Finding the strain along [100] under uniaxial stress that gives Sn2TeS (Cm) a chosen mean nearest-neighbour distance

For Sn2TeS (Cm), the mean nearest-neighbour distance depends on the strain along [100] under uniaxial stress. We look for the setting that gives 2.938 Å, within 0.001 Å, using PBEsol in Quantum ESPRESSO 7.5. Runs can only be made at -3, -2, -1 and 0 %.

The search begins at 0 %, and this run gives 2.942 Å. Here the result is too high. Since stretching a crystal usually moves its atoms apart, we can tell where to look rather than guess. The next run uses −1 %, and it yields 2.938 Å. The result lies within the tolerance, so no further runs are needed.